Screening crystals with the cubic perovskite structure for a given lattice parameter a

Among 13 crystals with the cubic perovskite structure, which one comes to a lattice parameter a of 4.9147 Å, within 0.0900 Å? To find out, SevenNet-l3i5 calculations are run in SevenNet, one crystal at a time.

Below, the candidates are listed with their known mean atomic masses.

| candidate | mean atomic mass (u) |
|---|---|
| TiBiO3 | 61.0 |
| CdTiO3 | 41.7 |
| PbZrO3 | 69.3 |
| BaGeO3 | 51.6 |
| KCdCl3 | 51.6 |
| YTiO3 | 37.0 |
| SiPbO3 | 56.7 |
| CsSnI3 | 126.5 |
| GaBiO3 | 65.3 |
| LiPbBr3 | 90.8 |
| LaAlSe3 | 80.6 |
| BaBiO3 | 78.9 |
| CaNiH3 | 20.4 |

In previous results for crystals with the cubic perovskite structure, the lattice parameter a is mostly larger when the mean atomic mass is higher. That trend guides which candidate to try.

1. We start with TiBiO3. Its lattice parameter a comes out as 3.9494 Å.
2. That is below the target, so the next candidate has a higher mean atomic mass: LiPbBr3, at 90.8 u. It gives 5.9375 Å.
3. Through the last two results a straight line suggests a mean atomic mass near 75.5 u. BaBiO3, at 78.9 u, is the nearest of the remaining candidates and gives 4.4260 Å.
4. A straight line through the last two results puts the target at a mean atomic mass of about 82.7 u. Of the crystals left, LaAlSe3 comes nearest, at 80.6 u, and gives 4.9316 Å.

So this crystal meets the target 4.9147 Å, and no further candidates need to be checked.